# Screening crystals that contain hafnium for density

Among 9 crystals that contain hafnium, the one sought has a density of 7.4 g/cm³, allowing 0.3 g/cm³. Its density is obtained candidate by candidate with PET-MAD-S 1.6 in UPET. The mean atomic mass of each candidate is already known:

```
candidate         mean atomic mass (u)
ZrHfSiO6 (P2)                     43.8
Hf2TiNbC4 (C2/m)                  68.2
Hf3Si3N8 (R3)                     52.3
Hf2Mo2C3N (R3m)                   74.9
HfMoC (P3m1)                      95.5
Hf5C2N3 (R-3m)                    95.8
Hf4WC5 (R-3m)                     95.8
HfTi7Si8 (Pmmm)                   46.1
Hf2VAlO8 (I-4)                    46.9
```

Within crystals that contain hafnium, earlier results link a higher mean atomic mass to a higher density in most cases, which guides the choice of candidates.

1. The first candidate is HfTi7Si8, with a density of 5.2 g/cm³.
2. With the result too low, Hf2TiNbC4 is chosen for its higher mean atomic mass of 68.2 u. It returns 9.8 g/cm³.
3. A straight line through the last two results puts the target at a mean atomic mass of about 56.7 u. Of the remaining candidates, Hf3Si3N8 comes nearest (52.3 u) and gives 7.5 g/cm³.

This is the crystal the search was looking for, found after three runs.